**Finding the biaxial strain in the (0001) plane at which Si4Ge (R3m) reaches a target in-plane stress**

The task is to bring the in-plane stress of Si4Ge (R3m) to −1.45 GPa, within 0.30 GPa, by changing the biaxial strain in the (0001) plane. Each run is a PBEsol calculation in VASP 6.6.1. The available settings are -1.5, -0.75, +0.75 and +1.5 %. Runs at any other setting are not possible.

The first setting is −1.5 %. It gives −3.34 GPa. From physics we know that more stretching needs more tensile stress. The current value is too low, so we move to −0.75 %. The result is −1.64 GPa. This meets the target. The search is over after two runs.